# Determination of the share of Cd replaced by Zn that gave CdTe (zinc blende) the wanted band gap

For CdTe (zinc blende), the share of Cd replaced by Zn was sought at which the band gap equalled 1.02 eV to within 0.03 eV. All runs used PBEsol in VASP 6.6.1. Runs were possible only at 0, 25, 50, 75 and 100 %.

Run one was done at 100 % and gave 1.24 eV. The search started from an end setting, where the value was found to be too high. This left settings on one side only. 75 % followed and yielded 1.01 eV. The tolerance was met, and the search ended here. Interpolated between the runs, exactly 1.02 eV would have been reached at about 76.1 %.